### Data on W2MoO9 (Cmmm): biaxial strain in the (001) plane and the resulting mean nearest-neighbour distance

The mean nearest-neighbour distance of W2MoO9 (Cmmm) is to be brought to 1.9259 Å, within 0.0010 Å, by adjusting the biaxial strain in the (001) plane. Each setting is calculated with PBEsol using VASP. Calculations are available only at the following settings: 0, +1.2, +2.4 and +3.6 %.

The first run, at 0 %, gives 1.9006 Å. As the result to date is too low, and because stretching a crystal usually moves its atoms apart, the search moves to +2.4 %. This gives 1.9170 Å. A straight line through the last two runs reaches the target at about +3.7 %. The nearest available setting is +3.6 %, which gives 1.9257 Å. This is within the tolerance, and the search ends after three runs.